I want to find the share of Te replaced by S at which GeTe (single layer) has a mean nearest-neighbour distance of 2.64 Å, within 0.02 Å. For this I use PBE in VASP. The runs I have available cover 0, 16.7, 50, 83.3 and 100 % and nothing in between.

To start, I take 0 % and get 2.74 Å. My first run used a setting at one end of the range, and the value came out too high. That leaves settings on one side only, so I try 50 % next, which gives 2.51 Å. The linear estimate from the last two runs is about 22 %. The nearest setting I can use is 16.7 %, and there I obtain 2.64 Å. That meets the target 2.64 Å within the tolerance, and I stop.